### Selection among films with (0001) faces by ionisation energy

Among 10 films with (0001) faces, one with an ionisation energy of 8.421 eV, within 0.100 eV, is sought. Calculations use PBEsol in the unnamed code, one candidate per run. Known mean nearest-neighbour distances of the candidates, from earlier calculations, are as follows.

```json
[
  {"candidate": "GeO2(0001)", "crystal structure": "P3_221", "film": "7.6 Å", "mean nearest-neighbour distance (Å)": 1.7585},
  {"candidate": "GaInO3(0001)", "crystal structure": "R-3", "film": "14.1 Å", "mean nearest-neighbour distance (Å)": 1.9858},
  {"candidate": "Mg3P2(0001)", "crystal structure": "P-3m1", "film": "13.0 Å", "mean nearest-neighbour distance (Å)": 2.5600},
  {"candidate": "Sc2O3(0001)", "crystal structure": "P-3m1", "film": "16.6 Å", "mean nearest-neighbour distance (Å)": 2.0976},
  {"candidate": "Si3N4(0001)", "crystal structure": "P6_3/m", "film": "7.3 Å", "mean nearest-neighbour distance (Å)": 1.6798},
  {"candidate": "In2O3(0001)", "crystal structure": "R-3c", "film": "12.1 Å", "mean nearest-neighbour distance (Å)": 2.0879},
  {"candidate": "SiO2(0001)", "crystal structure": "P3_221", "film": "9.1 Å", "mean nearest-neighbour distance (Å)": 1.5923},
  {"candidate": "LiNbO3(0001)", "crystal structure": "R-3", "film": "9.5 Å", "mean nearest-neighbour distance (Å)": 1.9145},
  {"candidate": "TiNiO3(0001)", "crystal structure": "R-3", "film": "9.0 Å", "mean nearest-neighbour distance (Å)": 1.8690},
  {"candidate": "Y2O3(0001)", "crystal structure": "P-3m1", "film": "17.4 Å", "mean nearest-neighbour distance (Å)": 2.2593}
]
```

Among films with (0001) faces, mean nearest-neighbour distance and ionisation energy mostly move in opposite directions in earlier results: a larger mean nearest-neighbour distance goes with a lower ionisation energy. The search uses this. Starting with GeO2(0001), the calculated ionisation energy is 8.237 eV. The last value is too low. Moving to a smaller mean nearest-neighbour distance, the next candidate is Si3N4(0001), with 1.6798 Å. It gives 5.815 eV. The result for Si3N4(0001) moved away from the target, contrary to the rule of thumb. The mean nearest-neighbour distance is therefore not the only factor. The search continues. Since the value falls short of the target, SiO2(0001) is chosen next for its smaller mean nearest-neighbour distance of 1.5923 Å. Result: 8.374 eV. This crystal meets the target of 8.421 eV within tolerance. The search ends after three runs.